A target substitution energy among point defects in crystals that contain silicon

Of 13 point defects in crystals that contain silicon, one is sought whose substitution energy is 2.819 eV, within 0.100 eV. Runs use PET-OMAD-S in UPET, one candidate after another. Values of change in volume per atom for the candidates come from earlier calculations and are given below.

| candidate | crystal structure | defect | change in volume (%) |
|---|---|---|---|
| Si2GeC | P3m1 | Sb-doped, cell of 36 atoms | 1.9 |
| La3Si2 | P4/mbm | Ge-doped, cell of 30 atoms | 0.3 |
| Ti7PtSi8 | Pm | As-doped, cell of 32 atoms | 1.0 |
| ZnSiAs2 | I-42d | Sb-doped, cell of 32 atoms | 2.2 |
| Si3Ge5 | Cm | In-doped, cell of 32 atoms | 1.8 |
| HfSiO4 | Cmmm | Y-doped, cell of 24 atoms | 2.9 |
| SrSiO3 | cubic perovskite | Ca-doped, cell of 40 atoms | -0.8 |
| Si3Ge4Sn | I2_12_12_1 | Ga-doped, cell of 32 atoms | 0.4 |
| Si7Ge | Pmm2 | Sb-doped, cell of 32 atoms | 1.4 |
| HfTi3Si4 | Pm | W-doped, cell of 32 atoms | -1.5 |
| Si15Ge | Amm2 | P-doped, cell of 32 atoms | -0.6 |
| Si4Ge | Cm | P-doped, cell of 30 atoms | -0.4 |
| Si4GeSn2C5 | Cm | Sb-doped, cell of 36 atoms | 2.5 |

Earlier results suggest a rule for point defects in crystals that contain silicon. Those with a larger change in volume per atom mostly show a higher substitution energy, and the next candidate is picked accordingly. The first candidate is P-doped Si4Ge, with a substitution energy of 0.197 eV. Too low. The next candidate should have a larger change in volume per atom, so Y-doped HfSiO4 (2.9 %) is tried. It gives 2.822 eV. That result meets the target of 2.819 eV, and the search stops after two runs.